Selection of a crystal by minimum optical phonon frequency from crystals of space group P3m1

To find which of 13 crystals of space group P3m1 reaches a minimum optical phonon frequency of 145.1 cm⁻¹ to within 4.0 cm⁻¹, candidates were calculated in turn using r2SCAN as implemented in GPAW. The following table lists the candidates with their previously known mean atomic masses.

| candidate | mean atomic mass (u) |
|---|---|
| SrGaSiH | 46.61 |
| AlGa3Sb4 | 90.40 |
| MgCdHgSe3 | 95.70 |
| SiGe3 | 61.49 |
| AlGaInP3 | 50.74 |
| Zn2HgTe2S | 103.10 |
| Zn3HgSe4 | 89.08 |
| AlGaInSb3 | 96.13 |
| Al3Ga3As5P | 57.97 |
| CaGaGeH | 45.86 |
| CdHgTeSe | 129.89 |
| TaGe2B | 84.25 |
| SrGaSnH | 69.27 |

In earlier results for crystals of space group P3m1, the minimum optical phonon frequency mostly falls as the mean atomic mass rises, and this relation guided which candidate came next.

The initial candidate, AlGaInP3, has a calculated minimum optical phonon frequency of 63.2 cm⁻¹. The value being too low, the search turns to CaGaGeH, which has a lower mean atomic mass (45.86 u). Its calculated value is 143.1 cm⁻¹. This crystal is therefore the one that was sought, and the search ended there.